The question here is which biaxial strain in the (010) plane brings the mean nearest-neighbour distance of WMo (Ama2) to 2.602 Å, with a tolerance of 0.001 Å. The runs were done with PBE in VASP. Keep in mind that runs can be done only at 0, +1.2, +2.4 and +3.6 %.

At +2.4 %, the first result is 2.605 Å. The current result is too high. We know that stretching a crystal usually moves its atoms apart, so we move to 0 %, and the value there is 2.599 Å.

A straight line through the two latest results hits the target at about +1.2 %. The closest setting is +1.2 %, with a result of 2.602 Å. This meets the target of 2.602 Å within the tolerance, so no further runs are needed. In total the search took three runs.